The task: find the pressure at which LaScO3 (P3m1) has a density of 5.875 g/cm³, to within 0.010 g/cm³. Each run is a PBEsol calculation in VASP 6.6.1. Only the settings 0, 1.5, 3 and 4.5 GPa are available for runs.

At 3 GPa, the first result is 5.814 g/cm³. The value is too low. Since pressure raises the density, the next setting to try is 4.5 GPa, which gives 5.876 g/cm³. This meets the target within the tolerance, and the search ends. An interpolation between the runs puts exactly 5.875 g/cm³ at about 4.48 GPa.